The question here is at which thickness of a hydrogen-capped film with (10-10) faces the band gap of SiC (wurtzite) reaches 3.39 eV, within 0.04 eV. It is answered with r2SCAN calculations in GPAW 26.7.0. For this question the available runs cover 5.4, 8, 10.7 and 13.4 Å only.

A first calculation at 5.4 Å returns 3.88 eV.

Too high at the extreme setting, so the next run moves inward. At 10.7 Å the result is 3.15 eV.

The target lies between the results at 5.4 Å and 10.7 Å, so the next run is at 8 Å, between the two, and gives 3.40 eV.

The result lies within the allowed deviation from the target, so the search ends after three runs.

For reference, every run mentioned so far appears below, in the sequence in which it was performed.

| thickness (Å) | band gap (eV) |
|---|---|
| 5.4 | 3.88 |
| 10.7 | 3.15 |
| 8 | 3.40 |